## Search among crystals that contain strontium for a target maximum zone-centre phonon frequency without LO shift

The target was a maximum zone-centre phonon frequency without LO shift of 711.22 cm⁻¹, within 20.00 cm⁻¹, among 11 crystals that contain strontium. Calculations used PBE+D3(BJ) in the unnamed code, one candidate at a time.

For reference, the candidates' mean nearest-neighbour distances from earlier calculations were as follows.

```
candidate               mean nearest-neighbour distance (Å)
SrSe2 (I4/mmm)                                         2.69
SrIF (P4/nmm)                                          2.81
SrPbPI (Pmm2)                                          2.88
SrZrBr2O2 (P4mm)                                       2.49
Sr2CaCu2As2O8 (I4/mmm)                                 2.05
SrBiS2F (P4/nmm)                                       2.56
SrO (P4/nmm)                                           2.44
SrPbAsI (Pmm2)                                         2.94
Sr2CaCu2Sb2O8 (I4/mmm)                                 2.12
SrHgPBr (Pmm2)                                         2.76
SrPbAsBr (Pmm2)                                        2.87
```

For crystals that contain strontium, earlier results indicated that the maximum zone-centre phonon frequency without LO shift was mostly lower when the mean nearest-neighbour distance was larger. Candidates were picked on that basis.

The search began with SrPbAsBr, which gave 180.24 cm⁻¹. Too low. A smaller mean nearest-neighbour distance was sought, and Sr2CaCu2As2O8, at 2.05 Å, gave 724.58 cm⁻¹. This crystal met the target, so the search stopped here.